The task is to find, among 11 crystals of space group P4/mmm, one with a shear modulus of 29.2 GPa, within 4.0 GPa. Candidates are calculated one by one with PET-OMat-S in UPET 0.3.1. From earlier calculations, the volume per atom is known for every candidate. It is listed below.

| candidate | volume per atom (Å³) |
|---|---|
| BaPd2Sb2 | 25.95 |
| AlSnAsSe | 22.90 |
| LaCrSO2 | 15.14 |
| Zn3PtTeSe3 | 20.12 |
| TiAl2Pt | 15.51 |
| WMo3 | 15.88 |
| SrZnO2 | 14.28 |
| La2AlGaO6 | 11.54 |
| ScGaN2 | 10.83 |
| CrPbO2 | 14.99 |
| Ca6AsPN2 | 21.37 |

For crystals of space group P4/mmm, a larger volume per atom mostly goes with a lower shear modulus. We use this to pick the next candidate.

Start with TiAl2Pt. Result: 52.1 GPa. The result is above the target. So the next pick is Zn3PtTeSe3, with a larger volume per atom of 20.12 Å³. It gives 32.0 GPa. That is close enough to 29.2 GPa. This crystal is the answer.